This search determined the pressure at which the lattice parameter c of Ba2SrTi3O9 (Cmmm) equalled 3.94 Å within 0.01 Å, using rigid-ion Morse in LAMMPS. At no setting other than 0, 5, 10 and 20 GPa was a run possible.

At 0 GPa, the starting point, the result was 3.97 Å. 10 GPa was tried next and gave 3.90 Å. It had been chosen because the value was too high and because pressure usually shortens the lattice parameters.

The straight line through the two most recent results crossed the target near 4.3 GPa. At 5 GPa, the nearest available setting, the result was 3.94 Å. This was within the tolerance, and the search ended.